Using PET-OMat-S in UPET, we search for the pressure at which the mean nearest-neighbour distance of TiCu2PbO4 (I-4m2) equals 2.0235 Å, give or take 0.0040 Å. Since calculations could be done at 0, 5, 10 and 20 GPa only, the question must be answered among these values.

Starting at 0 GPa, we find 2.0997 Å. The value so far is too high. Since pressure usually brings the atoms closer together, the next setting to try is 10 GPa, which gives 2.0564 Å.

A straight line through the last two runs reaches the target at about 17.6 GPa. The nearest available setting is 20 GPa, which gives 2.0261 Å. Since this is within the tolerance of the target value, the search is complete after three runs.

All of the calculations mentioned so far appear below, listed in the order in which they were run.

| pressure (GPa) | mean nearest-neighbour distance (Å) |
|---|---|
| 0 | 2.0997 |
| 10 | 2.0564 |
| 20 | 2.0261 |